**Finding the biaxial strain in the (001) plane that gives AlInAs2 (P-4m2) a chosen minimum direct gap**

The question is which biaxial strain in the (001) plane brings the minimum direct gap of AlInAs2 (P-4m2) to 0.690 eV, within 0.004 eV. Calculations with TPSS in VASP 6.6.1 answer it. The geometries are PBE-relaxed. The available settings are -1, 0, +1 and +2 %. No others can be run.

The first run, at 0 %, gives 0.666 eV. Too low. A probe at +1 % is needed to find the direction. It yields 0.637 eV. A straight line through the last two runs reaches the target near -0.8 %. The nearest available setting is -1 %. It gives 0.692 eV. This is close enough to 0.690 eV. The search is complete.

For reference, each run from the steps above is listed here in sequence.

| strain (%) | minimum direct gap (eV) |
|---|---|
| 0 | 0.666 |
| 1 | 0.637 |
| -1 | 0.692 |